Finding a target band gap among crystals that contain nitrogen

The question was which of 12 crystals that contain nitrogen had a band gap of 3.62 eV, within 0.10 eV. We calculated the band gap one candidate at a time, with HSE06@PBE in GPAW 26.7.0. Before these calculations, the structures were relaxed with PBE.

The mean atomic mass did not need calculating. It was known for all candidates, as follows.

| candidate | mean atomic mass (u) |
|---|---|
| Ga6P5N (C222) | 49 |
| Al3InN4 (P-6m2) | 31 |
| NbNO (P2_1/c) | 41 |
| KAgN2O4 (Cm) | 30 |
| Y2In3BN6 (Cm) | 51 |
| AlGa2In2N5 (Imm2) | 47 |
| GaAl3N4 (P3m1) | 26 |
| YAl7N8 (P3m1) | 24 |
| Ga5InN6 (Pm) | 46 |
| NaAgN2O4 (Cm) | 28 |
| ZrHf2N4 (Pm) | 72 |
| Ga3InN4 (P3m1) | 48 |

Among crystals that contain nitrogen, a higher mean atomic mass had mostly gone with a smaller band gap in earlier results. We used this to choose.

The first candidate was Ga3InN4. Its band gap came out as 1.44 eV.

The result was below the target. We chose YAl7N8, whose mean atomic mass was lower at 24 u. It gave 3.76 eV.

A straight line through the last two results put the target at a mean atomic mass of about 25 u. Of the crystals left, GaAl3N4 came nearest, with 26 u. It gave 4.51 eV.

This time the rule of thumb failed. GaAl3N4 was further from the target. So mean atomic mass was not all that counted, and we continued. Since the result is too high, a candidate with a higher mean atomic mass is chosen. NbNO has a mean atomic mass of 41 u and gives 3.09 eV.

A linear estimate placed the target at a mean atomic mass of about 35 u. Among the remaining crystals, Al3InN4 was closest at 31 u. It came out at 3.21 eV.

This was too low. We picked NaAgN2O4, with a lower mean atomic mass of 28 u. The result was 3.62 eV.

This was the one. It met the target of 3.62 eV, and the search ended after six runs.